# Choosing the biaxial strain in the (0001) plane for a target volume per atom in MgSnO3 (R3m)

We want to know at what biaxial strain in the (0001) plane the volume per atom of MgSnO3 (R3m) comes to 13.83 Å³, give or take 0.02 Å³. To find out, we run rev-vdW-DF2 in VASP 6.6.1. The available settings are -2, -1, 0, +1 and +2 %. Nothing in between can be computed.

Our starting point is 0 %, with a result of 13.96 Å³. The result so far is too high. Since stretching a crystal usually gives it more volume, the next run uses −1 %, which gives 13.84 Å³. That falls within the tolerance, so the search is finished.